Among 10 crystals of four elements, a crystal with a minimum direct gap of 1.583 eV is sought, within a tolerance of 0.080 eV. Each candidate is calculated in turn, with r2SCAN+rVV10 in VASP 6.6.1.

The candidates and their known values of the mean atomic mass are listed below.

```
candidate	structure	mean atomic mass (u)
MgAgBO3	P6_3/mmc	32
Al2GaAsP2	P3m1	43
WMoSe2S2	P-6m2	84
Li2SbPO6	R-3	26
ZrHfSe2S2	Pm	82
WMoTe3Se	P2_1/m	124
Li2MgSnS4	Pc	36
MgPb2SeS2	P-3m1	97
CaLi2GeO4	I-42m	24
ZrHfSeS3	P3m1	74
```

In earlier work on crystals of four elements, crystals with a higher mean atomic mass have mostly shown a smaller minimum direct gap. The next candidate is chosen with this in mind.

The first calculation, for ZrHfSe2S2, yielded 1.081 eV.

The value lies below the target. The next calculation was for Al2GaAsP2, which has a lower mean atomic mass (43 u), and the result was 2.055 eV.

Drawing a straight line through the previous two results pointed to a mean atomic mass of about 62 u. Among those left, ZrHfSeS3 (74 u) was closest. Its result was 1.565 eV.

The result matches the target of 1.583 eV, so this is the crystal that was looked for. The search took three runs.